We look for the share of Ti replaced by Al at which Ti2O3 (R-3c) has a mean nearest-neighbour distance of 1.90 Å. A deviation of up to 0.01 Å is accepted. Each run is a BLYP+U calculation with VASP. Runs are only possible at 0, 50, 75 and 100 %.

We start at 50 %. The result is 1.93 Å.

This is too high. One run does not show which way to go, so we try 100 % next. It gives 1.88 Å.

From a linear estimate, the target lies at about 80 %. We pick 75 %, the nearest available setting, and get 1.90 Å.

This matches 1.90 Å within the tolerance. No further runs are needed.